Finding a wanted elastic constant C44 among crystals of space group P3m1 that contain phosphorus

Which of 11 crystals of space group P3m1 that contain phosphorus has an elastic constant C44 of 39.3 GPa, within 2.0 GPa? The elastic constant C44 is calculated one candidate at a time with r2SCAN in VASP.

The following table gives the volume per atom of every candidate. The values come from earlier calculations.

```
candidate  volume per atom (Å³)
Al2InP3                    22.1
GaIn2SbP2                  26.7
GaIn2P3                    23.9
In2AsP                     27.1
Al3SbP2                    23.3
Al3As2P                    22.0
AlInAsP                    24.2
AlB2PN2                     9.6
Al3AsP2                    21.2
GaBP2                      15.8
Al2PN                      14.9
```

For crystals of space group P3m1 that contain phosphorus, a larger volume per atom mostly goes with a lower elastic constant C44. The choice of candidate follows this. Al3As2P is calculated first. The elastic constant C44 is 41.8 GPa. To bring the value down, a crystal with a larger volume per atom is chosen. This is Al2InP3 (22.1 Å³), which gives 39.3 GPa. That is within the tolerance, so this crystal is the one sought. The search took two runs.